For CdSe (zinc blende), we search for the share of Se replaced by S that brings the maximum zone-centre vibration frequency to 319.96 cm⁻¹, within 20.00 cm⁻¹. Each run uses Stillinger-Weber in LAMMPS. Only the settings 0, 33.3, 66.7, 83.3 and 100 % are available for a run, and the search stays within them.

Starting at 33.3 %, we find 356.10 cm⁻¹. Too high, and with only one run we cannot yet choose a direction. At 83.3 %, the second run yields 377.09 cm⁻¹.

This moves away from the target. We therefore turn to the other side and try 0 %, which yields 259.73 cm⁻¹. Neither 0 % nor 33.3 % reaches the target within the tolerance, although their results lie on either side of 319.96 cm⁻¹, and no setting exists between them. The search therefore reports 33.3 %, the closer of the two, with 356.10 cm⁻¹. Connecting the two results by a straight line gives about 21 % for the target.